Tuning the mean nearest-neighbour distance of ZrHf2NiSi4 (Pm) by strain along [010] under uniaxial stress

To establish the strain along [010] under uniaxial stress at which the mean nearest-neighbour distance of ZrHf2NiSi4 (Pm) equaled 2.5010 Å to within 0.0010 Å, a series of MACE-MPA-0 calculations was run in MACE 0.3.16. Only the settings -1, 0, +1 and +2 % were available for the calculations.

At 0 %, the initial run resulted in 2.4874 Å. The next step followed from the fact that stretching a crystal usually moves its atoms apart. Given that the value so far was too low, +1 % was evaluated and produced 2.4943 Å. A linear estimate based on the last two runs gave about +2.0 %, and the next calculation was made at the nearest setting, +2 %. It gave 2.5006 Å. This value fell within the tolerance, so the search was concluded after three runs.